# Selection among gallium-doped crystals by change in volume per atom

Among 9 gallium-doped crystals, we seek one with a change in volume per atom of -0.58 % within 0.10 %. The change in volume per atom is calculated for one candidate at a time with MACE-MPA-0+D3(BJ) in MACE. Previously calculated values of the distance to the site's neighbours are available for all candidates and are reported in the table that follows.

<table>
<tr><th>candidate</th><th>crystal structure</th><th>defect</th><th>mean distance to neighbours (Å)</th></tr>
<tr><td>Mg3ZnO4</td><td>P4/mmm</td><td>Ga-doped, cell of 32 atoms</td><td>2.04</td></tr>
<tr><td>ZnCd2Te2S</td><td>P3m1</td><td>Ga-doped, cell of 24 atoms</td><td>2.68</td></tr>
<tr><td>SiO2</td><td>P3_121</td><td>Ga-doped, cell of 27 atoms</td><td>1.82</td></tr>
<tr><td>Al5InP6</td><td>Cm</td><td>Ga-doped, cell of 24 atoms</td><td>2.37</td></tr>
<tr><td>Mg2TiSiO6</td><td>R3</td><td>Ga-doped, cell of 40 atoms</td><td>1.98</td></tr>
<tr><td>HfS2</td><td>CdI2 type</td><td>Ga-doped, cell of 27 atoms</td><td>2.51</td></tr>
<tr><td>MgSiAs2</td><td>I-42d</td><td>Ga-doped, cell of 32 atoms</td><td>2.44</td></tr>
<tr><td>ZnAl2SiO6</td><td>P-3m1</td><td>Ga-doped, cell of 40 atoms</td><td>2.03</td></tr>
<tr><td>PbI2</td><td>CdI2 type</td><td>Ga-doped, −0.75% biaxial strain in the (0001) plane, cell of 27 atoms</td><td>3.15</td></tr>
</table>

Among gallium-doped crystals, previous calculations indicate that a larger distance to the site's neighbours generally accompanies a smaller change in volume per atom, and the selection is made accordingly.

The initial candidate, Ga-doped Mg2TiSiO6, returns a change in volume per atom of 2.51 %. The result being too high, the search proceeds to Ga-doped ZnCd2Te2S, whose distance to the site's neighbours of 2.68 Å is larger. It returns -0.55 %. This crystal is therefore the one sought, and the search ends after two runs.